**Search over biaxial strain in its plane for a target film height in InSbTe3 (single layer)**

The question here is at which biaxial strain in its plane the film height of InSbTe3 (single layer) reaches 6.96 Å, within 0.01 Å. We answer it with calculations using PBEsol in Quantum ESPRESSO. Calculations are available only at the following settings: -1.5, -0.75, 0, +0.75 and +1.5 %.

Starting at 0 %, we obtain 7.07 Å.

This value is too high. With only one run we cannot tell in which direction to move, so we try +0.75 % next and get 7.01 Å.

A straight line through the two latest points meets the target at roughly +1.37 %, so the next run is at the nearest available setting, +1.5 %. It yields 6.95 Å.

This meets the target within the tolerance. In total the search took three runs.